# Matching a wanted Debye temperature within a set of crystals that contain silver

Which of these 9 crystals that contain silver has a Debye temperature of 217 K, within 2 K? To find out, we calculate the Debye temperature candidate by candidate, with PET-OMat-S in UPET 0.3.1. Before starting, it helps to recall the volume per atom of the candidates, known from earlier calculations:

```
candidate            volume per atom (Å³)
AlGaAg2Te4 (I-4)                   31.587
HfAg3 (Cu3Au type)                 19.031
Cu4AgS4 (P-3m1)                    17.177
NiCuAg (P3m1)                      13.469
InNi3AgBi (P3m1)                   16.010
MgAg2 (cubic Laves)                19.880
InNiAgPd (P3m1)                    16.714
Cs3KAg2Sb2 (Pm)                    42.018
TaAgW2 (Cmm2)                      16.964
```

For crystals that contain silver, earlier results suggest a simple trend: the volume per atom and the Debye temperature tend to move in opposite directions, so a larger volume per atom mostly means a lower Debye temperature. We let this trend guide the search.

The calculation for AlGaAg2Te4 comes first and gives 183 K.

Since the value is too low, the next candidate should have a smaller volume per atom. We take MgAg2, with 19.880 Å³, which gives 201 K.

That lies below the target, so we look for a smaller volume per atom. The choice is Cu4AgS4, whose volume per atom is 17.177 Å³, and the result is 214 K.

A linear estimate gives a volume per atom of about 16.553 Å³. Among the remaining candidates, InNiAgPd comes closest at 16.714 Å³. It gives 216 K.

That matches the target of 217 K, so this is the crystal we wanted, and the search is complete after four runs.